My goal was to find, among 15 crystals that contain tantalum, one whose maximum zone-centre phonon frequency without LO shift comes to 750.61 cm⁻¹ within 20.00 cm⁻¹. I ran MACE-MPA-0 calculations in MACE 0.3.16 for one candidate at a time.

The table below lists the mean nearest-neighbour distance of each candidate, which I took from earlier calculations.

| candidate | structure | mean nearest-neighbour distance (Å) |
|---|---|---|
| TaNi3CuW | R3m | 2.49 |
| Ba3Zr2TaO9 | P4/mmm | 2.26 |
| TaMoN2 | P-6 | 2.05 |
| LaYTa2O8 | P2 | 2.01 |
| CaTa2PbO6 | I-42m | 2.16 |
| BaTa2PbO6 | P4/mmm | 2.22 |
| Ta3Ru3SiGe2 | P-6 | 2.53 |
| Ta2AlRuPb4O12 | I4/mmm | 2.11 |
| Ba2LaTaO6 | R-3 | 2.21 |
| TaNbAg2O6 | C2 | 2.01 |
| Ti7TaC4 | R3m | 2.10 |
| Ta2Nb3C5 | Immm | 2.24 |
| ScTaO4 | I4_1md | 2.00 |
| Ta5CoMo4 | P4/mmm | 2.76 |
| ZrTaSi4 | P2 | 2.60 |

I chose with one rule in mind: for crystals that contain tantalum, earlier results show the mean nearest-neighbour distance and the maximum zone-centre phonon frequency without LO shift mostly move in opposite directions, so a larger mean nearest-neighbour distance points to a lower maximum zone-centre phonon frequency without LO shift.

The first crystal I calculated was Ba3Zr2TaO9, which gave 630.58 cm⁻¹. As the last result was too low, the search moved to a smaller mean nearest-neighbour distance and took Ti7TaC4 (2.10 Å), giving 672.65 cm⁻¹. Too low. Next I took ScTaO4, whose mean nearest-neighbour distance is smaller (2.00 Å), and got 800.86 cm⁻¹. A linear estimate from the two latest results gives a mean nearest-neighbour distance near 2.04 Å. I picked TaMoN2, whose mean nearest-neighbour distance of 2.05 Å is closest, and found 543.89 cm⁻¹. That was too low. I tried LaYTa2O8 next, with a mean nearest-neighbour distance of 2.01 Å, which is smaller, and found 762.55 cm⁻¹. That makes this the crystal I was after, matching 750.61 cm⁻¹ closely enough.